Here we search among 11 mercury-doped crystals for one with a substitution energy of 3.2 eV, within 0.1 eV. Each candidate is calculated in turn with HSE06 in the unnamed plane-wave code.

The following table summarises what earlier calculations tell us about the change in volume per atom of each candidate.

| candidate | crystal structure | defect | change in volume (%) |
|---|---|---|---|
| TiAl2 | I4_1/amd | Hg-doped, cell of 24 atoms | 1.3 |
| In2Si2O7 | C2/m | Hg-doped, cell of 33 atoms | 1.1 |
| CdSe | wurtzite | Hg-doped, cell of 36 atoms | 0.1 |
| Cu3AsS4 | Pmn2_1 | Hg-doped, cell of 32 atoms | 3.0 |
| ZnCN2 | I-42d | Hg-doped, cell of 48 atoms | 2.3 |
| ZnAg2SiO4 | Pc | Hg-doped, cell of 32 atoms | 2.6 |
| La2MgZn3Al4 | P-4m2 | Hg-doped, cell of 30 atoms | 1.1 |
| Al3Ni2 | P-3m1 | Hg-doped, cell of 30 atoms | 1.6 |
| In2Pt | antifluorite | Hg-doped, cell of 24 atoms | 0.1 |
| GaAgTe2 | I-42d | Hg-doped, cell of 32 atoms | 0.9 |
| ZnCdSi2P4 | I-4 | Hg-doped, cell of 40 atoms | -0.1 |

Among mercury-doped crystals, a larger change in volume per atom has mostly gone together with a higher substitution energy in earlier results. This helps us decide which candidate to try.

For the first candidate, Hg-doped GaAgTe2, the calculation gives 1.4 eV. The result is below the target, so we pick a crystal with a larger change in volume per atom. Hg-doped ZnCN2, at 2.3 %, gives 2.5 eV. To bring the result up, we choose Hg-doped ZnAg2SiO4, whose change in volume per atom is larger at 2.6 %. The calculation gives 3.2 eV. So this is the crystal in question, and no further candidates need to be checked.